## Finding the share of Al replaced by In that gives Ti3AlN (Pm-3m) the wanted volume per atom

Goal: find the share of Al replaced by In that brings the volume per atom of Ti3AlN (Pm-3m) to 14.92 Å³ within 0.04 Å³, using MACE-MPA-0 calculations in MACE. Runs are available only at 0, 25, 50, 75 and 100 %.

My first setting was 0 %, which gives 14.06 Å³. I began at one end of the available settings. The value was too low, so the only settings left to try were on one side, and I continued with 25 %. It gave 14.27 Å³. That step went the right way but not far enough, so I moved on to 75 %. It gives 14.70 Å³. Since the change went the right way but fell short, the next setting is 100 %, further along. Result: 14.93 Å³. The result is within tolerance of the target, so no further runs are needed. Total: four runs. By interpolation, the setting for exactly 14.92 Å³ is close to 98.9 %.